Finding the biaxial strain in the (0001) plane that sets the volume per atom of WMoS4 (P-3m1)

Here the biaxial strain in the (0001) plane is varied until the volume per atom of WMoS4 (P-3m1) lies within 0.04 Å³ of 17.55 Å³. Every run uses CHGNet 0.3.0+D3(BJ) and the program the chgnet package. The calculations can be carried out only at the following settings: -3, -2, -1 and 0 %.

At 0 % the calculation gives 17.63 Å³. It is known that stretching a crystal usually gives it more volume. With the present result too high, that points us towards −2 %, and the calculation there gives 17.24 Å³. Since the target falls between the values found at −2 % and 0 %, we try −1 %, which sits between them, and obtain 17.42 Å³. The target of 17.55 Å³ lies between the results for −1 % and 0 %, which are neighbouring settings, but neither result is within the tolerance. The closer of the two is 0 %, with 17.63 Å³. A straight line between the two results reaches the target at about −0.4 %.

The table that follows lists each run in turn, in the order in which it was made.

```
strain (%)	volume per atom (Å³)
0	17.63
-2	17.24
-1	17.42
```